For NaSbO3 (R-3), which biaxial strain in the (0001) plane gives a band gap of 2.835 eV within 0.030 eV? Calculations with PBE in VASP 6.6.1 decide. Given: calculations can be carried out at -1.2, 0, +1.2 and +2.4 % and at no intermediate or further setting.

First result, at 0 %, is 2.643 eV. The result falls short of the target. To find the direction, a second run is made at -1.2 %, giving 2.836 eV. The target is 2.835 eV, and this result is within the tolerance. Total: two runs. Exact value 2.835 eV: at about -1.19 %, by interpolation between runs.